# Minimum direct gap of Si6SnC7 (R3m) as a function of biaxial strain in the (0001) plane

The question addressed here is at which biaxial strain in the (0001) plane the minimum direct gap of Si6SnC7 (R3m) comes to 2.763 eV within 0.004 eV. Calculations with GFN1-xTB in tblite 0.8.0 provide the answer. The geometries used here come from an earlier relaxation with r2SCAN. Calculations are available only at the settings 0, +1, +2 and +3 %.

A first calculation at 0 % yields 2.677 eV.

The value from the first run, made at the end of the available range, is too low. The search accordingly moves to the settings that remain on one side, beginning with +2 %, which gives 2.745 eV.

The last step did not go far enough, so +3 % follows, with a result of 2.761 eV.

The target of 2.763 eV is thereby met within the tolerance, and the search ends after three runs.